## Selecting a crystal by longitudinal speed of sound from crystals of space group Pm

Among 9 crystals of space group Pm, we look for one whose longitudinal speed of sound equals 3.8 km/s, within 0.1 km/s, calculating one candidate after another with PET-OMat-S in UPET 0.3.1. For all candidates, the mean atomic mass is available beforehand, as listed below.

| candidate | mean atomic mass (u) |
|---|---|
| Cs4SnPb3I12 | 139.74 |
| TiTaSiGe | 82.38 |
| Pd2Ru2Si3Ge | 71.48 |
| CoPt3Si4 | 94.56 |
| Zr2HfNbSi4 | 70.77 |
| SiGeSn3 | 91.37 |
| In4SbAs2P | 95.23 |
| Al3GaP2N2 | 30.08 |
| Ni3PdSi4 | 49.35 |

The search draws on earlier results for crystals of space group Pm, which show that a higher mean atomic mass mostly comes with a lower longitudinal speed of sound.

1. We start with Cs4SnPb3I12, which gives 1.8 km/s.
2. To bring the result up toward the target, we choose a lower mean atomic mass: In4SbAs2P with 95.23 u, giving 3.9 km/s.

That identifies the crystal in question, which ends the search after two runs.